# Finding a crystal with a given shear modulus among crystals of space group R3

The aim was to find, among 11 crystals of space group R3, a crystal with a shear modulus of 36.99 GPa within 3.00 GPa. Calculations used MACE-MPA-0 in MACE, one candidate after another.

Earlier calculations provide the volume per atom for all candidates. The table lists them.

```
candidate,volume per atom (Å³)
MgBe4Au3,13.079
MgTeO,17.837
Sc2GaInS6,20.949
Li2TiWO6,10.542
Nb3CoAgMo3,16.137
Ni3SO6,9.381
Zn2Cd2Ge3SnO12,11.554
Zr3Hf3C2N2,14.697
HfMn2SnO6,12.605
Hf2AlCuO6,11.283
Fe4Si3C,9.894
```

We guided the choice by a trend seen in earlier results for crystals of space group R3. Those with a larger volume per atom mostly show a lower shear modulus.

The first candidate is MgTeO. Its shear modulus is 10.75 GPa. The result falls short of the target. Zr3Hf3C2N2, with its smaller volume per atom of 14.697 Å³, gives 97.31 GPa. A linear estimate places the target near a volume per atom of 16.885 Å³. The closest remaining candidate is Nb3CoAgMo3, with 16.137 Å³, which gives 64.90 GPa. The search ended without a match. From the results so far and the search rule, the wanted crystal should have a volume per atom between 16.137 Å³ and 17.837 Å³. None of the untried candidates lies in this range. The closest result was that of MgTeO, with 10.75 GPa.